Among 10 crystals of space group P-3m1, which reaches a longitudinal speed of sound of 5.9 km/s to within 0.1 km/s? UPET 0.3.1 calculations with PET-OMAD-S, one candidate at a time, will tell. Previous calculations provide the mean nearest-neighbour distance for each candidate, shown in the table.

<table>
<tr><th>candidate</th><th>mean nearest-neighbour distance (Å)</th></tr>
<tr><td>AlIn2As3</td><td>2.7211</td></tr>
<tr><td>Cs2RbCl3</td><td>3.4404</td></tr>
<tr><td>HfMoN2</td><td>2.2116</td></tr>
<tr><td>BeAl2Rh3</td><td>2.4918</td></tr>
<tr><td>BaMg2As2</td><td>2.8246</td></tr>
<tr><td>CsAu3Se2</td><td>2.6525</td></tr>
<tr><td>Sr2CaTe3</td><td>3.2317</td></tr>
<tr><td>Ti3Ru2Os</td><td>2.6372</td></tr>
<tr><td>Ti3CN2</td><td>2.1031</td></tr>
<tr><td>Hf3CN2</td><td>2.2465</td></tr>
</table>

Guide for the choice: in earlier results for crystals of space group P-3m1, the longitudinal speed of sound was mostly lower where the mean nearest-neighbour distance was larger.

The first candidate is CsAu3Se2, with a longitudinal speed of sound of 1.5 km/s. Too low, so next comes a crystal with a smaller mean nearest-neighbour distance: HfMoN2, at 2.2116 Å. It gives 6.5 km/s. Linear estimate: mean nearest-neighbour distance ≈ 2.2645 Å. Closest remaining candidate: Hf3CN2, at 2.2465 Å. Result: 5.9 km/s. It meets the target 5.9 km/s, and the search ends with this crystal.